In this example, runs with PBEsol in VASP 6.6.1 are made at different settings of biaxial strain in the (110) plane until the band gap of Cs2Sn2Br3Cl3 (P4mm) lies within 0.020 eV of 0.812 eV. Calculations are available only at the following settings: -0.8, 0, +0.8 and +1.6 %.

The first run, at 0 %, gives 0.709 eV.

The value is too low. To learn which way it moves, a second run is made at +0.8 %, and the result is 0.798 eV. This is within the tolerance, so the search ends.